A series of PBEsol calculations with VASP was used to identify the shear strain between [110] and [001] at which the mean nearest-neighbour distance of Ni3Ag3Sn2 (P4mm) comes to 2.642 Å, within 0.001 Å. Calculations are available only at the following settings: 0, +1.5, +3 and +4.5 %.

The first run, at 0 %, gives 2.646 Å. Since the initial calculation was performed at the extreme setting and already exceeded the target, the search could continue in one direction only. The setting +3 % was examined next and yielded 2.633 Å.

A straight line through the last two runs reaches the target at about +0.9 %. The nearest available setting, +1.5 %, gives 2.640 Å. Neither 0 % nor +1.5 %, although adjacent and bracketing the target of 2.642 Å, yields a result within the tolerance. The closest is obtained with +1.5 %, at 2.640 Å. A linear estimate between the two results gives about +1.0 % for the point at which the target would be met.

For reference, all calculations are collected below in the sequence in which they were carried out.

| strain (%) | mean nearest-neighbour distance (Å) |
|---|---|
| 0 | 2.646 |
| 3 | 2.633 |
| 1.5 | 2.640 |